Which of 13 crystals of three elements has an effective electron mass of 0.68 mₑ, within 0.02 mₑ? To answer this, the effective electron mass is calculated for one candidate at a time with LDA in CP2K. Before these calculations, all structures had been relaxed using r2SCAN+D3(BJ). Each candidate's minimum direct gap, from earlier calculations, appears in the table below.

```
candidate  structure  minimum direct gap (eV)
Mo2TeS3           Cm                     1.30
Ga2Ge4O11        P-1                     1.85
ScB6N7          Fmm2                     2.36
MoSeS             Cm                     1.38
ZnGe2H6       P2_1/c                     2.66
In2Ge4O11        P-1                     0.96
ScSiSe3          R-3                     1.26
Ga5InSe6          Cm                     0.55
MoSeS          P-3m1                     0.72
In2TeSe         C2/m                     0.56
B4PN3           R-3m                     2.68
Ga4Se3S           Cm                     0.86
MgSn3O4         I4mm                     1.67
```

Earlier results for crystals of three elements show that those with a larger minimum direct gap mostly have a larger effective electron mass, and this guides the choice.

The first candidate is MoSeS (Cm), with a calculated effective electron mass of 0.64 mₑ. This is too low, so a crystal with a larger minimum direct gap comes next: MgSn3O4, whose minimum direct gap is 1.67 eV. It gives 0.46 mₑ. The rule of thumb fails for MgSn3O4, whose result moved away from the target, indicating that the minimum direct gap does not account for everything. More candidates follow. A larger minimum direct gap is needed after this low result, and ScB6N7, at 2.36 eV, is calculated next, giving 0.67 mₑ. That crystal meets the target of 0.68 mₑ, and the search stops here.